Tuning the band gap of SiO2 (P3_221) by biaxial strain in the (0001) plane

We searched for the biaxial strain in the (0001) plane that brought the band gap of SiO2 (P3_221) to 5.695 eV, to within 0.007 eV, using RPBE calculations in GPAW. Only a fixed set of settings was available for the simulations: -3, -2, -1 and 0 %.

The initial run was made at 0 % and gave 5.638 eV.

Since the first run, at one end of the settings, had landed too low, the remaining candidates all lay on one side of it. The calculation at −1 % followed and returned 5.691 eV.

The value was within the tolerance of the target, which ended the search after two runs.